Pressure as a control parameter for the lattice parameter a of AlTl3 (P-6m2)

For AlTl3 (P-6m2), the pressure is sought at which the lattice parameter a comes to 3.368 Å, with a tolerance of 0.003 Å. The runs are PBE calculations performed in GPAW. Only the settings 0, 0.5, 1 and 2 GPa are accessible to the calculations.

The search begins at 0 GPa, where the value is 3.433 Å. The current value is too high. It is known that pressure usually shortens the lattice parameters. The search therefore moves to 0.5 GPa, which yields 3.414 Å. The straight line through the two most recent results meets the target at roughly 1.71 GPa. At 2 GPa, the nearest setting that can be used, the calculation gives 3.366 Å. The result is within the tolerance, so the search is complete after three runs.